The task is to find the biaxial strain in the (0001) plane that brings the mean nearest-neighbour distance of SiGe2C (P3m1) to 2.1521 Å, within 0.0030 Å, with PBE calculations in GPAW 26.7.0. Calculations are available only at -1.5, 0, +1.5 and +3 %.

The initial run at 0 % yields 2.1330 Å. It is known that stretching a crystal usually moves its atoms apart. As the current value is too low, the next run uses +1.5 % and gives 2.1452 Å. By a linear estimate from the last two runs, the target lies at about +2.3 %. The nearest setting, +3 %, yields 2.1580 Å. Neither +1.5 % nor +3 %, adjacent among the available settings, gives a result within the tolerance, although the target of 2.1521 Å lies between them. The better of the two is +3 %, with 2.1580 Å. A straight line through both results meets the target at roughly +2.3 %.